Calculations at the LDA level with CP2K 2026.2 were used to find the strain along [001] under uniaxial stress for which the volume per atom of AlAs (zinc blende) equals 22.692 Å³ to within 0.020 Å³. No runs are possible at settings other than 0, +1.5, +3 and +4.5 %.

A value of 22.322 Å³ resulted from the initial run at 0 %. The value obtained so far was too low. Since stretching a crystal usually gives it more volume, the search moved to +1.5 %, which gave 22.440 Å³.

From a straight line through the two most recent points, the target is expected at about +4.7 %. The run at +4.5 %, the nearest available setting, yielded 22.696 Å³. This is within the tolerance, and the search was therefore ended.